Finding the share of Sc replaced by Pb that gives ScSe (rock salt) the wanted lattice parameter a

The aim here is to find the share of Sc replaced by Pb at which ScSe (rock salt) has a lattice parameter a of 5.62 Å, within 0.03 Å. The calculations use PET-OMAD-S in UPET. The available runs cover 0, 25, 50, 75 and 100 %, and nothing in between or beyond.

At 0 %, the first result is 5.40 Å. At the end of the range, the first run gave a value that is too low. That leaves settings on one side only. Next is 50 %, which gives 5.79 Å. From the last two runs, a linear estimate gives roughly 28 %. The next run is at 25 %, the nearest available, and gives 5.61 Å. That counts as a match for the target, and the search ends here after three runs.